Setting the density of ScGaIn2O6 (R3) through the biaxial strain in the (0001) plane

We search for the biaxial strain in the (0001) plane that brings the density of ScGaIn2O6 (R3) to 6.20 g/cm³ ± 0.01 g/cm³. All runs use PBEsol in VASP 6.6.1. The choice of setting is limited to -0.75, 0, +0.75 and +1.5 %.

The first run, at +1.5 %, gives 6.16 g/cm³. So far the value is too low. We know that stretching a crystal usually lowers its density. The search therefore moves to 0 % and obtains 6.25 g/cm³. Drawing a straight line through the last two results gives about +0.83 %. At +0.75 %, the nearest setting, the result is 6.20 g/cm³. This value is within the tolerance of the target. The search took three runs in total.